# A target mean nearest-neighbour distance and where to find it among crystals that contain oxygen

We want a crystal with a mean nearest-neighbour distance of 2.124 Å, give or take 0.010 Å, from a set of 8 crystals that contain oxygen. Each candidate gets its own PBEsol calculation in GPAW 26.7.0.

Already known for all candidates is the mean atomic mass, listed below.

```
candidate         mean atomic mass (u)
NbVO4 (I-4m2)                    34.64
Na2PNO6 (Pm)                     18.70
LiO (P-62m)                      11.47
Lu2ScAlO6 (I4/m)                 51.79
MnRu2BiO6 (R3)                   56.21
Ba3WO6 (R-3)                     69.18
NbBiO4 (P-4m2)                   60.98
K2PbO3 (Cmcm)                    55.57
```

Earlier results for crystals that contain oxygen show that those with a higher mean atomic mass mostly have a larger mean nearest-neighbour distance. We use this to choose the next candidate.

First up is NbVO4, with a mean nearest-neighbour distance of 1.969 Å. The result is too low. We move to Lu2ScAlO6, whose mean atomic mass is higher at 51.79 u, and get 1.967 Å. This time the mean atomic mass misled, and the result for Lu2ScAlO6 moved away from the target. The search goes on. Since the result is too low, we turn to Ba3WO6, which has a higher mean atomic mass (69.18 u). It gives 2.147 Å. By a linear estimate, the target needs a mean atomic mass of about 66.96 u. Among the remaining crystals, NbBiO4 is closest at 60.98 u. Its result is 2.117 Å. Found it after four runs. The search ends.